The workflow varies the strain along [111] under uniaxial stress for Ni20Sn3B6 (Fm-3m). It stops when the calculated transverse strain is within 0.10 % of −0.54 %. All runs use PET-OMat-S in UPET. Runs are possible only at the following settings: -3, -1.5, +1.5 and +3 %.

The search starts at −1.5 %. The result is 0.52 %. The current value is too high. It is known that a crystal that is stretched in one direction usually shrinks across it. The search therefore moves to +1.5 %, which gives −0.49 %. The result matches the target of −0.54 % within the tolerance. No further runs are needed.